The question was which of 13 crystals that contain hafnium had a band gap of 2.47 eV, within 0.20 eV. The band gap was calculated for one candidate at a time with LDA in the unnamed plane-wave code.

Values of mean nearest-neighbour distance from earlier calculations were available for all candidates and are given below.

```
candidate   structure  mean nearest-neighbour distance (Å)
HfTiNbN3         P3m1                                 2.15
HfTl4SnF12      P-3m1                                 2.15
Sr2HfTiO6        I4/m                                 2.07
HfWCN            P31m                                 2.19
ZrHfSi2O8       I-4m2                                 1.70
HfSiGe2O8        Cmm2                                 1.84
ZrHf2Ti2N5        R3m                                 2.17
HfSnPb2O6        C2/m                                 2.15
HfTi2Pb3O9         Cm                                 2.00
BaHfTi2O7        Imma                                 1.99
Zr2HfWBr12       R-3m                                 2.53
HfTe2           Fd-3m                                 2.84
BaCaHf2O6        I4mm                                 2.13
```

Earlier results for crystals that contain hafnium showed that those with a larger mean nearest-neighbour distance mostly had a smaller band gap, and this guided the choice of candidates.

The calculation for HfTiNbN3, the starting candidate, gave 0.00 eV. A candidate with a smaller mean nearest-neighbour distance was needed because the result was too low. HfSiGe2O8, with 1.84 Å, gave 2.50 eV. This crystal matched the target of 2.47 eV, and the search was ended after two runs.